This entry follows a search through 10 films that contain calcium for a minimum direct gap of 0.51 eV, within 0.10 eV. Each candidate is calculated in turn with PBEsol, using the unnamed plane-wave code. From earlier calculations, the candidates have the following values of mean nearest-neighbour distance:

| candidate | crystal structure | film | mean nearest-neighbour distance (Å) |
|---|---|---|---|
| CaCu2S2(11-20) | P-3m1 | 3.8 Å | 2.311 |
| CaAgSb(010) | Pnma | 4.6 Å | 2.824 |
| SrCaSb(100) | I4/mmm | 4.8 Å | 3.181 |
| CaCdGeP2(11-20) | P6_3mc | 4.0 Å | 2.435 |
| Sr4Ca6S5F10(11-20) | – | 10 Å, Sr at the surface | 2.425 |
| Sr2Ca2Bi2O(100) | Imm2 | 9.6 Å | 2.694 |
| Ca3CdO4(110) | P4/mmm | 9.5 Å | 2.324 |
| CaLi2SiO4(100) | I-42m | 5.0 Å | 1.774 |
| CaCuP(11-20) | P6_3/mmc | 4.0 Å | 2.394 |
| Sr2Ca2BiSbO(100) | I4mm | 4.8 Å | 2.679 |

The choice is guided by earlier results for films that contain calcium, where the minimum direct gap is mostly smaller when the mean nearest-neighbour distance is larger.

1. A first calculation for CaCuP(11-20) gives a minimum direct gap of 1.04 eV.
2. That is too high, so next comes a crystal with a larger mean nearest-neighbour distance: Sr2Ca2Bi2O(100), at 2.694 Å. It gives 0.27 eV.
3. A linear estimate from the last two results points to a mean nearest-neighbour distance of about 2.600 Å. The closest remaining candidate is Sr2Ca2BiSbO(100), at 2.679 Å, and it gives 0.59 eV.

That fits, so the search stops with this crystal.